Search over pressure for a target volume per atom of Ta2O5 (Cmmm)

The question addressed is at which pressure the volume per atom of Ta2O5 (Cmmm) reaches 13.42 Å³, within 0.02 Å³. This is answered by PBEsol calculations in GPAW. The runs are limited to 0, 2.5, 5 and 7.5 GPa, and no other settings can be calculated.

A first run was made at 5 GPa, giving 13.55 Å³.

With the value so far being too high, the search is moved towards 7.5 GPa, because pressure lowers the volume per atom. This run gives 13.42 Å³.

The tolerance is met, so the search is ended here.